**Determination of the strain along [100] under uniaxial stress at which GaSeBr7 (Pc) attains a target effective electron mass**

The aim was to find the strain along [100] under uniaxial stress for which the effective electron mass of GaSeBr7 (Pc) equals 2.2 mₑ to within 0.1 mₑ. To this end, rev-vdW-DF2 calculations were run with VASP. Only the settings -1, 0, +1 and +2 % can be used for the runs.

The first run, at 0 %, gave 1.6 mₑ. With the value below the target and only one run available, a second point was required. At -1 %, 1.5 mₑ was obtained.

The previous change increased the deviation from the target. The direction was therefore reversed, and a run at +1 % gave 1.7 mₑ. The target was approached but not reached. The setting was therefore advanced to +2 %, which gave 2.2 mₑ. This lies within the tolerance, and the search is ended.